A target band gap among crystals that contain germanium

Which of these 11 crystals that contain germanium reaches a band gap of 3.80 eV, within 0.20 eV? We find out by running HSE06 in the unnamed plane-wave code on one candidate after another. Before these calculations, the crystal structures were relaxed with a different method, PBE. For each candidate we already know the mean atomic mass, shown in the table below.

\begin{tabular}{lrr}
\hline
candidate & structure & mean atomic mass (u) \\
\hline
In2GeTe2S2 & I-4m2 & 88.8 \\
Ge5SnN8 & Pm & 42.4 \\
MoGeH2O6 & R-3 & 26.7 \\
SiGeSnO6 & P1 & 35.0 \\
VGe2SbO6 & Amm2 & 41.4 \\
Ge3Sn3N8 & Cc & 49.0 \\
Hf3GeO8 & P2/m & 61.3 \\
Si2GeN4 & R3m & 26.4 \\
ZnCdGeO4 & Pmma & 44.9 \\
Ge2C & Fd-3m & 52.4 \\
Ag2GeS3 & Cc & 64.1 \\
\hline
\end{tabular}

Earlier results for crystals that contain germanium show that those with a higher mean atomic mass mostly have a smaller band gap. We use this to guide the choice.

Starting with Ge2C, we get 0.00 eV. The value is too low. Going to a lower mean atomic mass, the next candidate is Si2GeN4 at 26.4 u, giving 3.81 eV. That matches 3.80 eV within the tolerance, so this crystal is our answer.